The question here is at which share of Ga replaced by Al the band gap of Ga4GeSb2Te (I-42m) reaches 0.91 eV, within 0.03 eV, and calculations with PBEsol in VASP are used to answer it. The search is confined to the settings 25, 50, 75 and 100 %, since these are the only ones at which a run can be made.

At 50 %, the starting point, the result is 0.61 eV. The result falls short of the target. With only one run it is not yet known which way the setting should change, so a second run follows at 75 %, and it yields 0.62 eV.

Moving on in the same direction, as the last step did not go far enough, we reach 100 %, where the calculation gives 0.92 eV. This lies within the tolerance, and the search ends here.